Runs with PBEsol in VASP are used to find the biaxial strain in the (001) plane at which SiGeO4 (Cmmm) has a mean nearest-neighbour distance of 1.815 Å, to within 0.002 Å. Calculations are available only at the following settings: -2, -1, 0, +1 and +2 %.

Starting at 0 %, the result is 1.809 Å. As the result to date is too low, and because stretching a crystal usually moves its atoms apart, the search moves to +1 %. This gives 1.816 Å.

This is within the tolerance, and the search ends after two runs. By interpolation, the value would be exactly 1.815 Å at about +0.86 %.